**The density of GaN (zinc blende) as a function of share of Ga replaced by B**

We want to find the share of Ga replaced by B at which the density of GaN (zinc blende) comes to 3.5 g/cm³, to within 0.1 g/cm³, and use MACE-MPA-0+D3(BJ) calculations in MACE 0.3.16 for this purpose. It is worth keeping in mind that the runs are limited to a fixed set of settings, namely 0, 25, 50, 75 and 100 %.

The search begins at 50 %, where the value is 5.4 g/cm³. Too high, then. To learn which way to go, a second run is made at 75 %, and it gives 4.7 g/cm³. The change was in the right direction, yet too small. Going further, to 100 %, gives 3.5 g/cm³. This agrees with the target within the tolerance, which concludes the search.